This section finds, by MACE-MPA-0 calculations in MACE 0.3.16, the biaxial strain in the (001) plane at which the density of VMn2BiO7 (Cm) comes within 0.010 g/cm³ of 5.572 g/cm³. Calculations are available only at -2, -1, 0, +1 and +2 %.

Starting at 0 %, the value obtained is 5.650 g/cm³.

It is known that stretching a crystal usually lowers its density. As the value so far is too high, the search continued with +1 %. The result was 5.577 g/cm³.

This is within the tolerance of the target, and the search ends.